Which of 13 crystals that contain lead has a band gap of 1.8 eV, within 0.2 eV? To answer this, the band gap was calculated one candidate at a time using HSE06@PBE in GPAW. Before these calculations, the structures of the crystals had been relaxed with a different method, PBEsol.

Since the mean atomic mass is already available for every candidate, it is given in the following table.

```
candidate             mean atomic mass (u)
CaZrHfPbO6 (I-4)                      61.3
NaTlPb2I6 (P4/mmm)                   140.3
SrZrHfPbO6 (I-4)                      66.1
Zr6SnPbO8F12 (F-43m)                  43.9
Cs2Pb2I3Br3 (Pmm2)                   130.1
Sr2ZrPbO6 (Pmm2)                      57.0
HfSn2Pb3O9 (P4/mmm)                   78.8
Sn2PbTe2Se (P3m1)                    129.8
ZrSnPb2O6 (Fm-3m)                     72.0
PbCl2 (fluorite)                      92.7
Pb5TeSe4 (C2/m)                      147.9
ZnHg2PbTe4 (Pmm2)                    148.0
Cs4HfPbCl12 (R-3m)                    74.6
```

The choice of candidates was guided by earlier results for crystals that contain lead, which show that those with a higher mean atomic mass mostly have a smaller band gap.

The first candidate is PbCl2, whose band gap comes out as 4.3 eV.

The value is above the target, so the search moves to a candidate with a higher mean atomic mass. This is Pb5TeSe4, whose mean atomic mass is 147.9 u, and it gives 0.6 eV.

Drawing a straight line through the last two results, the target would be reached at a mean atomic mass of about 130.0 u, so the nearest remaining candidate, Cs2Pb2I3Br3 (130.1 u), was calculated next and gives 1.9 eV.

Since this result lies within the tolerance, this crystal is the one being looked for, and the search was complete after three runs.